Using the unnamed code and PBEsol, we sought the biaxial strain in the (001) plane at which the density of Ba2LuCu3O6 (P4/mmm) comes to 7.36 g/cm³, with a tolerance of 0.01 g/cm³. Runs are available only at -2.4, -1.6, -0.8 and 0 %.

First result: 7.15 g/cm³, at 0 %. The value so far is too low. Since stretching a crystal usually lowers its density, the next setting is −1.6 %, which gives 7.29 g/cm³. A linear estimate from the last two runs puts the target at about −2.40 %, so we run the closest setting, −2.4 %, and get 7.35 g/cm³. That matches 7.36 g/cm³ within tolerance, so the search stops here, after three runs.